## Adjusting pressure to reach a target lattice parameter a in Si2GeSnO8 (P3)

The aim is to find the pressure that brings the lattice parameter a of Si2GeSnO8 (P3) to 4.9050 Å, within a tolerance of 0.0200 Å. The calculations are carried out with PBE in VASP 6.6.1. Calculations could be carried out only at the following settings: 0, 2, 4, 6 and 8 GPa.

Starting at 0 GPa, the calculation yielded 5.2884 Å. It is known that pressure usually shortens the lattice parameters. As the present value is too high, the search moved to 4 GPa, which gave 5.0617 Å.

According to a linear estimate based on the last two runs, the target lies at about 6.8 GPa. The nearest possible setting is 6 GPa, and it gave 4.9825 Å. The last two results, joined by a straight line, indicate roughly 8.0 GPa. At 8 GPa, the closest setting, the result was 4.9188 Å. The target is thus met within the tolerance, and the search concludes.